A search was made for the strain along [010] under uniaxial stress at which the Fermi velocity of VNi2 (Immm) equals 3.402 ×10⁵ m/s to within 0.010 ×10⁵ m/s, using PBEsol as implemented in Quantum ESPRESSO. Calculations are available only at -3, -2, -1 and 0 %, so the search is confined to these settings.

The value obtained at 0 %, the starting point, is 3.528 ×10⁵ m/s. With the first run placed at one end of the range of settings and its result too high, the remaining candidates all lay on one side, and the following run, at −2 %, gave 3.397 ×10⁵ m/s. That result falls within the tolerance, which brought the search to an end.